## Determination of the pressure required for a target effective electron mass in Ga2B2AsN3 (Pmm2)

The aim was to identify the pressure at which Ga2B2AsN3 (Pmm2) has an effective electron mass of 0.459 mₑ, within 0.006 mₑ. To this end, rev-vdW-DF2 calculations were carried out with VASP 6.6.1. The available settings are restricted to 0, 2, 4, 6 and 8 GPa.

The search was started at 0 GPa, where 0.547 mₑ was found. The first run sat at the edge of the available settings and exceeded the target. The search therefore moved inward to 2 GPa, where the result was 0.497 mₑ.

From a straight line through the two most recent points, the target is expected at about 3.5 GPa. The run at 4 GPa, the nearest available setting, yielded 0.462 mₑ. With this value, the target is reproduced within the tolerance, and the search was terminated.

The following table collects every run described in this section, in the sequence in which it was carried out.

```
pressure (GPa)  electron mass (mₑ)
0                            0.547
2                            0.497
4                            0.462
```